The candidates are 16 crystals of space group I4/mmm, and the target is a band gap of 1.05 eV, within 0.20 eV. Calculations with GLLB-SC in GPAW treat them one at a time. Structural relaxation preceded these calculations and used PBE.

Known values of mean atomic mass for the candidates are as follows.

| candidate | mean atomic mass (u) |
|---|---|
| Sc2AlN3 | 26.5 |
| Ba2PbO4 | 78.0 |
| Cd3Br4F2 | 77.2 |
| Mg2SiO4 | 20.1 |
| Cd2PbF6 | 60.7 |
| Ba2HfO4 | 73.9 |
| Cs2InCuBr6 | 92.4 |
| Pb3SeS2 | 127.4 |
| Ba2ZrO4 | 61.4 |
| Bi2SeO2 | 105.8 |
| LiCuO | 28.8 |
| Zr2HfO6 | 50.8 |
| BaO2 | 56.4 |
| Cs2CdCl4 | 74.3 |
| Na2HgO2 | 55.7 |
| Ta2O5 | 63.1 |

The choice is guided by earlier results for crystals of space group I4/mmm: in these, a higher mean atomic mass mostly comes with a smaller band gap.

The search opens with Ba2HfO4, at 6.38 eV. A value that is too high calls for a higher mean atomic mass, so Pb3SeS2, whose mean atomic mass is 127.4 u, is calculated next, giving 1.13 eV. This crystal is the one sought, which ends the search after two runs.